Finding a wanted density of states near the Fermi level within crystals of space group I4/mmm

Which of 8 crystals of space group I4/mmm has a density of states near the Fermi level of 0.079 states/eV per atom, within 0.009 states/eV per atom? To answer this, HSE06 calculations in the unnamed plane-wave code were run for one candidate at a time. Before these calculations, the structures were relaxed with PBEsol. The candidates and their known mean atomic masses are listed below.

```
candidate  mean atomic mass (u)
Au2Pd                     166.8
Lu2CuO4                    68.2
In                        114.8
La2CuO4                    57.9
AgAu2                     167.3
Fe3Co2                     57.1
InAu2                     169.6
Au2Sn                     170.9
```

For crystals of space group I4/mmm, earlier results indicated that the density of states near the Fermi level was mostly higher when the mean atomic mass was higher. Candidates were picked on that basis.

Candidate 1, Au2Sn, gave a density of states near the Fermi level of 0.232 states/eV per atom. The result lay above the target. The next candidate, Lu2CuO4, had a lower mean atomic mass (68.2 u) and gave 0.077 states/eV per atom. It matched 0.079 states/eV per atom within the tolerance, which identified it as the crystal looked for. The search took two runs.